The question is which of 10 crystals that contain carbon has a formation energy of -0.8345 eV/atom, within 0.0500 eV/atom. The formation energy is calculated for one candidate at a time with PET-OMAD-S in UPET 0.3.1. Each candidate's volume per atom, known from earlier calculations, appears in the following table.

| candidate | structure | volume per atom (Å³) |
|---|---|---|
| HfTa2MoC4 | Pmm2 | 11.0 |
| Ti2TaC3 | P-3m1 | 10.2 |
| Si4Sn5C7 | P3m1 | 14.6 |
| Ti2NbCN2 | Amm2 | 9.9 |
| Ti3TaNb2C6 | P2/m | 10.5 |
| Hf3C2 | R3m | 14.7 |
| SiGe10Sn4C | Pm | 23.5 |
| TiRuMo2C2 | Imm2 | 11.9 |
| Si4GeSn2C | Cm | 20.6 |
| HfNbAlC | P-3m1 | 15.3 |

The choice draws on earlier results for crystals that contain carbon: those with a larger volume per atom mostly show a higher formation energy.

The search opens with HfNbAlC, which gives -0.6419 eV/atom.

Since the result is above the target, the next candidate has a smaller volume per atom. The choice is Si4Sn5C7 (14.6 Å³), which gives 0.8334 eV/atom.

The result for Si4Sn5C7 moved away from the target, against the rule of thumb, so the volume per atom is not all that counts. The search continues. With the result too high, Ti2NbCN2 is chosen for its smaller volume per atom of 9.9 Å³. It yields -1.4560 eV/atom.

From a linear estimate through the last two results, the target lies near a volume per atom of 11.2 Å³. The closest remaining candidate is HfTa2MoC4, at 11.0 Å³, which gives -0.5876 eV/atom.

Linear estimation from the last two results suggests a volume per atom of about 10.7 Å³. With 10.5 Å³, Ti3TaNb2C6 is the nearest candidate left. It yields -0.8427 eV/atom.

That value lies close enough to -0.8345 eV/atom, and this crystal ends the search after five runs.